The task is to find one of 12 crystals of space group P6_3mc whose effective hole mass is 0.370 mₑ, within 0.010 mₑ. The effective hole mass is obtained from calculations with PBEsol in GPAW 26.7.0, made for a single candidate at a time. As a starting point, the following table lists the band gap for each candidate, as known from earlier calculations.

| candidate | band gap (eV) |
|---|---|
| MgZnTe2 | 1.29 |
| Mg3TeSe2 | 1.68 |
| CdZnS2 | 1.30 |
| Na6ZnS4 | 2.13 |
| Zn3TeSe2 | 0.54 |
| KZnSb | 0.32 |
| CaAlBiO | 0.70 |
| ZnBeS2 | 2.71 |
| Si2PbC3 | 0.43 |
| LiMgSb | 0.97 |
| NaLi2Sb | 0.80 |
| ZnS | 2.12 |

Previous calculations on crystals of space group P6_3mc indicate that the effective hole mass is mostly larger where the band gap is larger. This relation, limited to crystals of space group P6_3mc, is used to choose the next candidate.

We begin with Na6ZnS4, for which the calculation gives 0.707 mₑ. The value is above the target, and the next candidate is therefore CaAlBiO, whose band gap of 0.70 eV is smaller. Its result is 0.186 mₑ. Taking the last two results as lying on a straight line, one expects the target near a band gap of 1.21 eV. We therefore calculate MgZnTe2, whose band gap of 1.29 eV is the closest left, and obtain 0.284 mₑ. A straight line through the last two results puts the target at a band gap of about 1.81 eV. Of the candidates left, Mg3TeSe2 comes nearest, with 1.68 eV, and it gives 0.532 mₑ. The last two results, read as a straight line, place the target at a band gap of about 1.43 eV. This points to CdZnS2, the nearest of the remaining candidates at 1.30 eV, which gives 0.373 mₑ. This meets the target 0.370 mₑ within the tolerance, and the search among the crystals concludes after five runs.